## Searching crystals that contain aluminium for a wanted shear modulus

The target was a shear modulus of 23.5 GPa, within 3.0 GPa. The candidates were 17 crystals that contain aluminium. I calculated one at a time, with MACE-MPA-0 in MACE.

Below is what earlier calculations give for the formation energy of each candidate.

| candidate | structure | formation energy (eV/atom) |
|---|---|---|
| Al3SbP2 | P3m1 | -0.416 |
| Al3CuAg | P3m1 | -0.054 |
| Al8As4P3N | R3m | -0.536 |
| AlInAu6 | P4/mmm | -0.147 |
| Al3Ga3PN5 | Cm | -0.768 |
| Lu2ScAlO6 | R3 | -3.537 |
| AlGa2PN2 | P3m1 | -0.538 |
| TiAlIr2 | P4/mmm | -0.908 |
| YAl4N5 | C2/m | -1.193 |
| Ca2AlAuO4 | P4/mmm | -1.993 |
| Al4GaP5 | I-4m2 | -0.592 |
| ScAlIn2N4 | P2/m | -0.567 |
| Al4In2Sb3As3 | Cm | -0.242 |
| Hf3Ti3Al2Ni | Amm2 | -0.278 |
| Zr3Al3Cu2Rh | P-62m | -0.599 |
| AlGaBi2 | P3m1 | 0.037 |
| Al3CoCu3 | R3m | -0.141 |

I chose by formation energy. In earlier results for crystals that contain aluminium, crystals with a higher formation energy mostly have a lower shear modulus. First up was AlGa2PN2. The result was 56.5 GPa. Too high. Next was AlGaBi2, with a higher formation energy of 0.037 eV/atom. The result was 17.0 GPa. From the last two results, a linear estimate suggests a formation energy of about -0.058 eV/atom. So I ran Al3CuAg, whose formation energy of -0.054 eV/atom is closest. That gave 23.4 GPa. This one fits, so I stopped here.